In search of the right biaxial strain in the (001) plane: the lattice thermal conductivity at 300 K of Mg2SiO4 (spinel)

The aim here is to find the biaxial strain in the (001) plane at which Mg2SiO4 (spinel) attains a lattice thermal conductivity at 300 K of 25.6 W/(m K), to within 0.7 W/(m K). The answer comes from calculations with PET-MAD-S 1.6, run in UPET 0.3.1. Within this study, a crystal can be computed at -1.6, -0.8, 0, +0.8 and +1.6 % only.

An initial run is made at +1.6 %, and it gives 21.7 W/(m K). With the extreme setting of the first run giving too low a result, every remaining candidate lay on a single side of it. Of these, +0.8 % was tried next, and the calculation returned 25.4 W/(m K). With this result inside the tolerance, the search is complete after two runs.